Finding a crystal with a target Young's modulus among crystals that contain magnesium

The task is to pick out, from 12 crystals that contain magnesium, one that has a Young's modulus of 116 GPa within 5 GPa. We calculate the Young's modulus for a single candidate at a time with MACE-MPA-0, run in MACE.

The table below lists the formation energy of all candidates, taken from calculations done earlier.

```json
[
  {"candidate": "Ca2MgOsO6 (Fm-3m)", "formation energy (eV/atom)": -2.2949},
  {"candidate": "MgZnCd2Te3Se (P1)", "formation energy (eV/atom)": -0.6359},
  {"candidate": "Mg2ZnCdCu2O6 (Cm)", "formation energy (eV/atom)": -1.5112},
  {"candidate": "MgZn5O6 (C2)", "formation energy (eV/atom)": -1.7676},
  {"candidate": "MgZn2CdO4 (P1)", "formation energy (eV/atom)": -1.7229},
  {"candidate": "Ba2MgTeO6 (Fm-3m)", "formation energy (eV/atom)": -2.4233},
  {"candidate": "MgAlAu (half-Heusler)", "formation energy (eV/atom)": -0.4082},
  {"candidate": "Mg2ZnCdTe4 (Cm)", "formation energy (eV/atom)": -0.6853},
  {"candidate": "Mg2ZnPd (P4/mmm)", "formation energy (eV/atom)": -0.4287},
  {"candidate": "Sr2MgReS6 (Fm-3m)", "formation energy (eV/atom)": -0.9707},
  {"candidate": "Mg2TiSiO6 (Cm)", "formation energy (eV/atom)": -2.8678},
  {"candidate": "Mg3Cd3Se4S2 (Cm)", "formation energy (eV/atom)": -0.9727}
]
```

Earlier results for crystals that contain magnesium show that those with a higher formation energy mostly have a lower Young's modulus, and we can use this to guide our choice. Our first choice is MgZnCd2Te3Se. Its Young's modulus turns out to be 39 GPa. To bring the value up toward the target, we pick a crystal with a lower formation energy, namely Ca2MgOsO6 with -2.2949 eV/atom. It yields 119 GPa. That is close enough to 116 GPa, which makes this crystal the one we wanted. We needed two runs to find it.